## Which of the sheets that contain bromine has the required ionisation energy

We seek, among 13 sheets that contain bromine, a crystal whose ionisation energy is 7.9 eV to within 0.1 eV. Each candidate is calculated in turn using HSE06@PBE in GPAW. The crystal structures were relaxed beforehand with r2SCAN+D3(BJ). From earlier calculations, the candidates have the following band gap:

| candidate | form | band gap (eV) |
|---|---|---|
| ZrBrN | single layer | 3.15 |
| Nb2SeS3Br4 | single layer | 2.29 |
| BiBrO | single layer | 3.37 |
| CdBr2 | 5 layers | 3.99 |
| Mg4I5Br3 | 2 layers | 4.69 |
| AuBr | 4 layers | 2.51 |
| InBr3 | 2 layers | 3.93 |
| MoTe4Br | 2 layers | 1.40 |
| Cd3Br4Cl2 | single layer | 4.60 |
| CdGeBr6 | 2 layers | 2.50 |
| NbSeSBr2 | single layer | 2.03 |
| NbS2Br2 | 2 layers | 2.47 |
| IrBr3 | single layer | 3.11 |

Earlier results for sheets that contain bromine show that those with a larger band gap mostly have a higher ionisation energy. This guides the choice of the next candidate. Start with MoTe4Br. The result is 5.1 eV. This is too low, so a crystal with a larger band gap is tried next: CdBr2, whose band gap is 3.99 eV. It gives 8.0 eV. This is the required crystal. The search took two runs.